The aim here is to identify, among 13 crystals of space group Pm, a crystal whose mean nearest-neighbour distance equals 2.68 Å within 0.04 Å. Candidates are calculated one after another with PET-OMat-S+D3(BJ) in UPET.

For each candidate, the mean atomic mass is already available and is listed below.

| candidate | mean atomic mass (u) |
|---|---|
| HgPb3Se4 | 142.26 |
| W2SeS3 | 90.47 |
| TaNbV2O10 | 38.27 |
| Bi2Sb2TeSe4S | 113.70 |
| Mo4Te3Se5 | 96.79 |
| SiGe2SnO8 | 35.00 |
| Si2Ge3SnN8 | 36.06 |
| Ga4Te3Se | 92.58 |
| Cd4TeSe2S | 95.91 |
| Al2GaInSb2As2 | 78.98 |
| AlGa2InBi2As2 | 106.13 |
| Zn2TeSe | 84.33 |
| Si3Ge2SnN8 | 32.88 |

In earlier results for crystals of space group Pm, the mean atomic mass and the mean nearest-neighbour distance mostly rise together, those with a higher mean atomic mass having a larger mean nearest-neighbour distance. This serves as a guide to the choice.

The first calculation, for Si3Ge2SnN8, gives a mean nearest-neighbour distance of 1.78 Å. To raise the result, the search moves to a higher mean atomic mass, selecting AlGa2InBi2As2 (106.13 u). The value obtained is 2.57 Å. A straight line through the last two results places the target at a mean atomic mass of about 116.33 u. Of the remaining candidates, Bi2Sb2TeSe4S comes closest, with 113.70 u, and gives 2.83 Å. The search concluded without a result after three runs. Taken together with the guiding criterion, the computed values indicate a mean atomic mass between 106.13 u and 113.70 u for the sought crystal, but no untried candidate lies within that range. Of the crystals studied, AlGa2InBi2As2 came nearest, with 2.57 Å.